Exercise: which of 13 crystals of space group P-6m2 has a density of states near the Fermi level of 0.45 states/eV per atom, within 0.02 states/eV per atom? The density of states near the Fermi level is calculated with SCAN in VASP 6.6.1, one candidate at a time. Structures: relaxed with r2SCAN before the calculations reported here.

For each candidate, the mean atomic mass is given:

```
candidate  mean atomic mass (u)
TaPt6Mo                   180.9
Zn3TlAs2P                  83.0
Al6CoNi                    34.9
Ti2Ta2VN5                  57.9
In2CdSnO6                  55.7
Ta2VRu2N5                  68.5
Zr2Ta2VN5                  66.5
Cr3W2N5                    59.4
Al6CoPt                    52.0
In2CdGeO6                  51.1
Pt4SiGe                   146.8
Na4SrCS                    32.0
Al6CoAg                    41.1
```

Earlier results for crystals of space group P-6m2 show mean atomic mass and density of states near the Fermi level mostly rising together: a higher mean atomic mass, a higher density of states near the Fermi level. The next candidate is chosen accordingly. Candidate 1 is Na4SrCS, which gives 0.19 states/eV per atom. This is too low, so a crystal with a higher mean atomic mass comes next: Zn3TlAs2P, with a mean atomic mass of 83.0 u. It gives 0.44 states/eV per atom. This is the one looked for. It agrees with 0.45 states/eV per atom within the tolerance.